This section describes a search among 9 crystals of space group C2/m for a shear modulus of 15.37 GPa (tolerance 3.00 GPa). Candidates were calculated sequentially with MACE-MPA-0+D3(BJ) in MACE.

The table below gives the volume per atom of each candidate, taken from earlier calculations.

```
candidate,volume per atom (Å³)
AlInCu2O4,12.0
Sc5InN6,11.4
ZrHf4S10,21.7
LiBiCl4,25.5
Zn2Al2GaInO8,10.7
CaMg2I6,35.8
As2Se3,24.3
Y6TaNbO14,13.3
BiSbTe2S,30.1
```

Earlier results for crystals of space group C2/m show that those with a larger volume per atom mostly have a lower shear modulus, and this trend was used to guide the choice of candidates.

For ZrHf4S10, taken first, the result is 25.28 GPa.

Being above the target, this result points to a larger volume per atom. As2Se3, with 24.3 Å³, was therefore calculated next and gives 14.70 GPa.

The search thus ends with this crystal, whose value agrees with the target of 15.37 GPa within the tolerance.